Controlling the lattice parameter c of As3Se2S (P-3m1) with the pressure: a worked exercise

Problem: at which pressure does the lattice parameter c of As3Se2S (P-3m1) reach 7.52 Å, within 0.09 Å? We answer this with calculations using PBE+D3(BJ) in VASP. The calculations are limited to the settings 0, 5, 10, 15 and 20 GPa.

At 0 GPa, the calculation gives 9.13 Å. Physics helps here: pressure usually shortens the lattice parameters. The current value is too high. So we move to 10 GPa. Its result is 7.91 Å.

A linear estimate from the last two runs gives about 13.2 GPa. The nearest setting we can use is 15 GPa. There the value is 7.54 Å. The result agrees with the target 7.52 Å within the tolerance. We stop after three runs.